The band gap of AlGaInN3 (P3m1) is to be brought to 1.78 eV, within 0.01 eV, by choosing the strain along [11-20] under uniaxial stress. HSE06@PBE calculations in GPAW are used. Before the calculations, all structures were relaxed with PBEsol. The possible settings are 0, +1.2, +2.4 and +3.6 %. Values between them were not calculated.

At +2.4 %, the first result is 1.81 eV.

The result is too high. A second run at 0 % shows the direction. It gives 1.87 eV.

The last two runs define a straight line. It meets the target at about +3.6 %. The next run is at +3.6 %, the nearest setting. The result is 1.78 eV.

This is within the tolerance, and the search ended.